Among 10 films with (001) faces that contain oxygen, we search for an ionisation energy of 6.95 eV, with a tolerance of 0.10 eV. The ionisation energy is calculated for one candidate after another, with PBE0@PBE in GPAW 26.7.0. The crystal structures were relaxed with PBEsol before these calculations. Earlier calculations give the band gap for each candidate. They are listed in the table below.

\begin{tabular}{lrrr}
\hline
candidate & crystal structure & film & band gap (eV) \\
\hline
HfSO(001) & P2\_13 & 11.3 Å & 4.024 \\
KAgSiO3(001) & C2/c & 7.5 Å & 4.602 \\
Hf2Sn3O10(001) & – & 8 Å, Hf at the surface & 4.089 \\
NbNO(001) & P2\_1/c & 10.2 Å & 3.610 \\
Ba2PbO4(001) & I4/mmm & 6.6 Å & 3.289 \\
Al2Ge2O7(001) & C2/c & 9.1 Å & 6.136 \\
YNbO4(001) & P2/c & 13.1 Å & 6.136 \\
MgGeO3(001) & C2/c & 10.2 Å & 5.177 \\
LaNbO4(001) & I4\_1/a & 11.5 Å & 6.666 \\
Zr3S2O4(001) & – & 8 Å, S at the surface & 3.401 \\
\hline
\end{tabular}

For films with (001) faces that contain oxygen, earlier results show that the band gap and the ionisation energy mostly rise together. So a larger band gap points to a higher ionisation energy. I chose candidates with this in mind.

For Al2Ge2O7(001), the first candidate, we get 9.75 eV.

The value is too high, so the next crystal needs a smaller band gap. We try NbNO(001) (3.610 eV) and get 7.91 eV.

The result is above the target. The next candidate should have a smaller band gap. We choose Ba2PbO4(001), at 3.289 eV. It gives 5.10 eV.

The last two results give a linear estimate of about 3.500 eV for the band gap. Among those left, Zr3S2O4(001) is nearest, at 3.401 eV. It gives 7.68 eV.

After four runs, the search did not find the wanted crystal. Its band gap should lie between 3.289 eV and 3.401 eV, given the search rule and the results so far. We have no untried candidate with a band gap in that range. Of the crystals we tried, Zr3S2O4(001) came closest, with 7.68 eV.